**Which pressure gives the wanted density for ZrC (NiAs type)**

To find the pressure that gives ZrC (NiAs type) a density of 6.842 g/cm³ (within 0.020 g/cm³), I ran the unnamed code with r2SCAN at several settings. The calculations can only be done at 0, 5, 10 and 15 GPa, so those are the values to pick from.

I began with a run at 15 GPa. It came out at 6.971 g/cm³. We are too high at this point. It is known that pressure raises the density. That points to 5 GPa, which gives 6.714 g/cm³. A linear estimate from the last two runs puts the target near 10.0 GPa. I used 10 GPa, the closest setting available. The result was 6.846 g/cm³. This lies within the tolerance of the target. The search took three runs.

All runs are in the table below, first to last.

```
pressure (GPa)  density (g/cm³)
15                        6.971
5                         6.714
10                        6.846
```